## Finding the biaxial strain in the (001) plane that gives Pt3Sn (Cu3Au type) a chosen density

We seek the biaxial strain in the (001) plane at which Pt3Sn (Cu3Au type) has a density of 17.927 g/cm³, to within 0.020 g/cm³, and we use PET-MAD-S 1.6 in UPET to find it. Our calculations admit no settings other than -1, 0, +1 and +2 %.

The first run, at 0 %, gives 18.021 g/cm³. The value so far is too high. Since stretching a crystal usually lowers its density, the next run moves to +1 %, which gives 17.922 g/cm³. Here the result reaches the target of 17.927 g/cm³ within the tolerance, and the search ends. An interpolation between the runs puts the exact value of 17.927 g/cm³ near +0.95 %.